### Searching over the share of Pb replaced by Sn for a target mean nearest-neighbour distance in Pb3SeS2 (I4/mmm)

We look for the share of Pb replaced by Sn that brings the mean nearest-neighbour distance of Pb3SeS2 (I4/mmm) to 2.868 Å, with a tolerance of 0.003 Å, using PBEsol calculations in VASP 6.6.1. Calculations can only be run at the following settings: 0, 16.7, 66.7, 83.3 and 100 %.

A first run at 66.7 % yields 2.875 Å.

The result is above the target. To find which way to go, we make a second run at 16.7 %, which gives 2.931 Å.

The last step went the wrong way, so the next run is on the other side, at 83.3 %. It gives 2.859 Å.

The target of 2.868 Å lies between the results for 66.7 % and 83.3 %, which are neighbouring settings, but neither result falls within the tolerance. The closer of the two is 66.7 %, with 2.875 Å. A straight line between the two results would reach the target at about 74 %.